### A search among crystals of space group P4/mmm that contain sulfur for a chosen mean nearest-neighbour distance

To find a crystal among 9 crystals of space group P4/mmm that contain sulfur with a mean nearest-neighbour distance of 3.117 Å, within 0.010 Å, the candidates were calculated one by one with WC, using SIESTA.

Each candidate's mean atomic mass was available in advance and is shown in the table below.

| candidate | mean atomic mass (u) |
|---|---|
| Na2HgSI | 81.11 |
| KLaSn2S6 | 60.78 |
| RbLaSn2S6 | 65.42 |
| CsLaSn2S6 | 70.16 |
| Pb2SeS | 131.36 |
| Ga2TeS | 74.78 |
| Pb2TeS | 143.51 |
| NaLaSn2S6 | 59.17 |
| CaCuS2 | 41.94 |

Among crystals of space group P4/mmm that contain sulfur, earlier results had shown that a higher mean atomic mass was mostly accompanied by a larger mean nearest-neighbour distance. I used this to choose the next candidate.

Starting with NaLaSn2S6, the mean nearest-neighbour distance was found to be 2.712 Å.

To bring the value up, the search moved to a higher mean atomic mass: Pb2SeS, with 131.36 u, gave 3.025 Å.

The value fell short of the target, and Pb2TeS, whose mean atomic mass of 143.51 u was higher, was calculated next. It gave 3.115 Å.

The search therefore ended with this crystal, which came within the tolerance of the target.